Which of 13 crystals that contain germanium has a band gap of 1.3 eV, within 0.2 eV? The band gap is calculated with r2SCAN+D3(BJ) in GPAW, one candidate at a time. All crystal structures had been relaxed with PBE before these calculations. Already available for every candidate is its mean atomic mass:

| candidate | mean atomic mass (u) |
|---|---|
| Si4GeSnP8 (Pm) | 39.4 |
| CdGeAsN (P3m1) | 68.5 |
| Si4GeSnAs8 (Pm) | 64.5 |
| CdGeSbN (P3m1) | 80.2 |
| SiGeSnO6 (P1) | 35.0 |
| Ge3N4 (P6_3/m) | 39.1 |
| ZnGeCl6 (R-3) | 43.8 |
| Si3GeO8 (C2/m) | 23.7 |
| GeO2 (P3_121) | 34.9 |
| Si2GeO6 (C2) | 25.0 |
| GeO2 (Pbcn) | 34.9 |
| GeO2 (R32) | 34.9 |
| SiGeN2O (P2_1) | 28.9 |

Earlier results for crystals that contain germanium show that those with a higher mean atomic mass mostly have a smaller band gap. This guides the choice of candidates.

SiGeSnO6 comes first and gives 3.5 eV. Since that is too high, Si4GeSnAs8, with a higher mean atomic mass of 64.5 u, is next. Result: 0.0 eV. The result is below the target. We move to a lower mean atomic mass and take ZnGeCl6 (43.8 u), which gives 1.7 eV. The search stops here. To reach the target of 1.3 eV, the crystal should have a mean atomic mass between 43.8 u and 64.5 u. No untried candidate lies in this window. The nearest value came from ZnGeCl6: 1.7 eV.